Searching among crystals of space group C2/m that contain oxygen for a target transverse speed of sound

Among 10 crystals of space group C2/m that contain oxygen, we look for a transverse speed of sound of 4.0 km/s, allowing a tolerance of 0.1 km/s. The transverse speed of sound is computed with SevenNet-l3i5 in SevenNet 0.13.0, one candidate at a time. The table below lists the mean nearest-neighbour distance of the candidates, as obtained in earlier calculations.

| candidate | mean nearest-neighbour distance (Å) |
|---|---|
| Ta8Ag2O21 | 2.00 |
| TlAu7O4 | 2.08 |
| ZrHf4O10 | 2.19 |
| RbKTa2O6 | 2.09 |
| Hf2SiGeO8 | 1.88 |
| Na2AlGaO4 | 2.07 |
| Zn2Al2GaInO8 | 1.97 |
| Ba2PbBiO6 | 2.32 |
| Rb8NbGaO8 | 2.29 |
| AlIn3Cu4O8 | 1.92 |

Earlier results for crystals of space group C2/m that contain oxygen show a tendency for the transverse speed of sound to be lower when the mean nearest-neighbour distance is larger. This is used to guide the selection.

The search begins with ZrHf4O10. Its transverse speed of sound is 3.3 km/s.

Since the result is too low, the next candidate should have a smaller mean nearest-neighbour distance. We choose RbKTa2O6, with 2.09 Å, and obtain 2.1 km/s.

The calculation for RbKTa2O6 does not follow the rule of thumb, since the result moves away from the target. Other factors besides the mean nearest-neighbour distance matter, so we continue. With the result below the target, we continue with Hf2SiGeO8, whose mean nearest-neighbour distance is smaller at 1.88 Å. It gives 4.0 km/s.

This crystal is therefore the one that was sought, and the search ends after three runs.